Task: find the biaxial strain in the (110) plane at which the volume per atom of CsSnBr3 (cubic perovskite) reaches 38.349 Å³ within 0.040 Å³, using PET-OMAD-S calculations in UPET 0.3.1. Only the settings -1, -0.5, 0, +0.5 and +1 % are available for runs.

At +1 %: 38.561 Å³. The value is too high. Since stretching a crystal usually gives it more volume, the next setting is 0 %, which gives 38.145 Å³. Drawing a straight line through the last two results gives roughly +0.49 %. The closest setting, +0.5 %, yields 38.353 Å³. The target of 38.349 Å³ is met within the tolerance, and the search stops here.

Here are the runs in the order they were carried out.

| strain (%) | volume per atom (Å³) |
|---|---|
| 1 | 38.561 |
| 0 | 38.145 |
| 0.5 | 38.353 |